We searched 14 crystals that contain gallium for an estimated Vickers hardness of 8.71 GPa within 0.30 GPa, calculating one candidate at a time with SevenNet-l3i5 in SevenNet 0.13.0.

The table lists the bulk modulus of each candidate, taken from earlier calculations.

```
candidate	bulk modulus (GPa)
Ga2InAs2P (P3m1)	56.9
GaIn3As2N2 (R3m)	74.0
Ga4In2Sb4AsP (Pm)	41.5
AlGa2N3 (I-4m2)	177.5
AlGa4SbAs2P2 (Cm)	63.6
AlGa4As4N (I-4m2)	66.3
GaInAsN (P3m1)	66.0
Ga4In4SbAs6P (Pm)	50.1
Al5GaPN5 (Cm)	159.7
AlGa2In2As5 (R3m)	55.0
Al2Ga4PN5 (P1)	140.7
GaIn3N4 (P-43m)	137.6
Ga4In2Sb5P (Pm)	36.9
AlGa2Sb2As (P3m1)	42.2
```

The choice is guided by earlier results for crystals that contain gallium: where the bulk modulus is higher, the estimated Vickers hardness is mostly higher. The search begins with Al2Ga4PN5, at 10.48 GPa. Above the target, hence GaIn3N4 next, whose bulk modulus of 137.6 GPa is lower. Result: 8.50 GPa. The search ends with GaIn3N4: 8.50 GPa, after two runs.